## Adjustment of the mean nearest-neighbour distance of InSe (R3m) by variation of the shear strain between [1-100] and [11-20]

For InSe (R3m), the shear strain between [1-100] and [11-20] is to be found at which the mean nearest-neighbour distance comes to 2.6339 Å, with a tolerance of 0.0004 Å. The runs are done with HSE06+D3 in VASP. Runs can be performed at the following settings only: 0, +1.12, +2.25 and +3.38 %.

First, 0 % is tried. This gives 2.6393 Å.

Too high a value was returned by the first run, made at an extreme setting. This left settings on a single side, of which +2.25 % was taken next. It gave 2.6342 Å.

The result lies close enough to the target, and no further runs are needed. In total, two runs were made.